Among 13 crystals that contain nitrogen, the search is for one with a minimum direct gap of 0.97 eV within 0.20 eV, using PBE calculations in GPAW with local orbitals, one candidate at a time. The crystal structures had been relaxed with PBEsol before these calculations.

Each candidate's mean atomic mass, known beforehand, appears in the table below.

| candidate | structure | mean atomic mass (u) |
|---|---|---|
| Ge2SnN4 | Pm | 46 |
| InAlN2 | P3m1 | 42 |
| Si2N2O | Cmc2_1 | 20 |
| GaN | wurtzite | 42 |
| AgPN2 | I-42d | 42 |
| GaAlN2 | P2/m | 31 |
| BeSiN2 | I-42d | 16 |
| ScInN2 | P3m1 | 47 |
| Ge2SiN4 | Pm | 33 |
| GaAlN2 | P3m1 | 31 |
| Ge3N4 | P6_3/m | 39 |
| LiPN2 | I-42d | 16 |
| Si3GeSn2N8 | Pm | 36 |

The choice draws on earlier results for crystals that contain nitrogen: those with a higher mean atomic mass mostly show a smaller minimum direct gap.

1. Starting with LiPN2, the calculation gives 4.76 eV.
2. With the result too high, Ge2SnN4 is chosen for its higher mean atomic mass of 46 u. It yields 1.06 eV.

With this result, the crystal sought has been found.